We sought the crystal among 11 crystals of space group I-4 whose elastic constant C13 is 51.1 GPa, within 4.0 GPa. The elastic constant C13 was calculated for one candidate at a time with MACE-MPA-0 in MACE.

The volume per atom of each candidate is known from earlier calculations and is listed below.

| candidate | volume per atom (Å³) |
|---|---|
| AlPO4 | 16.38 |
| ScTaSi2O8 | 9.74 |
| Si9Ge | 20.70 |
| ZnCdSn2Sb4 | 34.06 |
| ScAl2InN4 | 12.66 |
| Cd4SiGeO8 | 14.72 |
| MgSi2GeN4 | 11.70 |
| ScZn2PN4 | 11.57 |
| Zn4BeSe5 | 22.37 |
| MgCd4O5 | 15.91 |
| SiGeSn2O8 | 10.41 |

For crystals of space group I-4, earlier results indicate that the elastic constant C13 is mostly lower where the volume per atom is larger. The choice of candidates follows this trend. We started with MgCd4O5, which gave 89.3 GPa. The value was too high. The next candidate, Zn4BeSe5, has a larger volume per atom of 22.37 Å³, and it gave 49.2 GPa. It is therefore the crystal that was looked for. The search required two runs.